At which thickness of a film with (110) faces does the band gap of HfC (zinc blende) come to 0.637 eV, within 0.020 eV? Calculations with PBE, performed in CP2K 2026.2, are used to answer this. Only the following settings can be evaluated: 3.6, 7.1, 10.7 and 14.3 Å.

The search begins at 7.1 Å, which gives 0.346 eV.
The value is too low, and one run alone does not indicate the direction of change. A second run at 10.7 Å gives 0.190 eV.
The last step went in the wrong direction, so the next run is made at 3.6 Å, on the other side. It gives 0.641 eV.
This is within the tolerance of the target, and the search ends.